Search for a target volume per atom among crystals that contain aluminium

From a set of 12 crystals that contain aluminium, a crystal with a volume per atom of 11.7 Å³, within 0.5 Å³, is to be found. For this, PBE calculations in VASP 6.6.1 are carried out on one candidate after another. The following table lists the candidates with their previously known mean atomic mass.

```
candidate         mean atomic mass (u)
Al2Te (I4/mmm)                   60.52
Al3Pd (P6/mmm)                   46.84
ScAlSbP3 (P-6m2)                 47.77
GaAlN2 (P1)                      31.18
TaAl3N4 (P4/mmm)                 39.74
Al2BiN (P-4m2)                   69.24
Al2Cu (C2/m)                     39.17
Al2SiF2 (P4/mmm)                 24.01
AlNi (WC type)                   42.84
SrAlO (P6_3mc)                   43.53
AlGa2N3 (P3m1)                   34.74
AlCN (P-6m2)                     17.67
```

For crystals that contain aluminium, the volume per atom is mostly larger where the mean atomic mass is higher, according to earlier results. This relation informs the selection. The first candidate is Al2Te, with a calculated volume per atom of 21.4 Å³. This is above the target, so a crystal with a lower mean atomic mass is taken next. The choice is AlGa2N3, whose mean atomic mass is 34.74 u, and it gives 11.4 Å³. After two runs, AlGa2N3 is found to meet the target, with 11.4 Å³.